Search for a given band gap among crystals that contain bismuth

This entry seeks, among 14 crystals that contain bismuth, one with a band gap of 0.99 eV, within 0.10 eV. The band gap is calculated for one candidate at a time with LDA in the unnamed plane-wave code.

The mean atomic mass of each candidate is already known:

\begin{tabular}{lrr}
\hline
candidate & structure & mean atomic mass (u) \\
\hline
BiOF & P4/nmm & 81 \\
BiFeO3 & R3m & 63 \\
Au2Bi & cubic Laves & 201 \\
BiClO & P4/nmm & 87 \\
Bi2Te3 & R-3m & 160 \\
Bi2Te2Se & R-3m & 150 \\
In2Bi & P-6m2 & 146 \\
Bi2Se3 & R-3m & 131 \\
BiBrO & P4/nmm & 102 \\
SnBi3 & I4/mmm & 186 \\
Cs2AgBiBr6 & Fm-3m & 106 \\
PbBiBrO2 & I4mm & 106 \\
BiSb & CsCl type & 165 \\
BiCl3 & Pnma & 79 \\
\hline
\end{tabular}

Within crystals that contain bismuth, earlier results link a higher mean atomic mass to a smaller band gap in most cases, which guides the choice of candidates.

A first calculation, for In2Bi, yields 0.00 eV. The value is below the target. A candidate with a lower mean atomic mass, Cs2AgBiBr6 at 106 u, gives 0.94 eV. Here the crystal that was looked for is found, and no further candidates are needed.